## Among crystals of space group Pm, a crystal with the wanted volume per atom

Among 15 crystals of space group Pm, the aim is to find a crystal with a volume per atom of 11.606 Å³, within 0.700 Å³. The calculations use PBEsol in VASP and treat one candidate at a time. The candidates are listed below together with their known mean atomic masses.

| candidate | mean atomic mass (u) |
|---|---|
| Ti3VSi3Ge | 44 |
| Ti4IrW3Si8 | 72 |
| Ti2CoCu | 55 |
| MgZnO2 | 30 |
| Cd3Ag5 | 110 |
| GaIn2Sb3 | 111 |
| Ni2Pt2Si3Ge | 83 |
| ZrHf2BCN | 81 |
| AlGa7As5P3 | 61 |
| BaSrAl2As2 | 71 |
| Ga3InAs2N2 | 63 |
| Fe2NiPtB4 | 51 |
| Si2Ge9C5 | 48 |
| AlB3N4 | 14 |
| La2MnCoSiGe | 82 |

Earlier results for crystals of space group Pm show that those with a higher mean atomic mass mostly have a larger volume per atom. This guides the choice of the next candidate. The search starts with Ti2CoCu, which gives a volume per atom of 13.207 Å³. With the value too high, a candidate with a lower mean atomic mass follows. Si2Ge9C5, whose mean atomic mass is 48 u, gives 16.410 Å³. The rule of thumb does not hold for Si2Ge9C5, whose result moved away from the target. Other factors besides the mean atomic mass play a part, and the search goes on. With the value too high, a candidate with a lower mean atomic mass follows. MgZnO2, whose mean atomic mass is 30 u, gives 11.858 Å³. The search ends here, as this crystal is the one that was looked for.